# Finding the biaxial strain in the (001) plane that gives Si2GeSnO8 (Cmmm) a wanted minimum direct gap

The task in this entry is to find the biaxial strain in the (001) plane at which the minimum direct gap of Si2GeSnO8 (Cmmm) comes to 2.351 eV, with a tolerance of 0.020 eV. I use RPBE+D3 in VASP. The structures used here had been relaxed beforehand with PBE, not with the method of the calculations themselves. For this question I am restricted to runs at -1.6, -0.8, 0, +0.8 and +1.6 %.

The first run, at 0 %, gives 2.235 eV.

Too low. To find the direction I need a second point, and at -1.6 % I obtain 2.465 eV.

A straight line through the last two runs reaches the target at about -0.81 %. The nearest setting available is -0.8 %, which gives 2.346 eV.

This result lies close enough to 2.351 eV, and the search ends after three runs.